This section follows a search for the share of Ga replaced by Al that brings the band gap of Ga5InAs6 (P3m1) to 0.53 eV, with a tolerance of 0.05 eV, based on PBEsol runs in VASP. Runs are available at 0, 20, 60, 80 and 100 % and at no other settings, which means the setting in question can only be one of these.

The first run, at 60 %, gives 0.33 eV.

The result falls short of the target, and a second point is needed to tell which way to move. At 100 %, the value is 1.03 eV.

A linear estimate from the last two results places the target near 71 %. The closest setting available is 80 %, where the value is 0.54 eV.

The run at 80 %, with 0.54 eV, meets the target of 0.53 eV, and the search ends after three runs.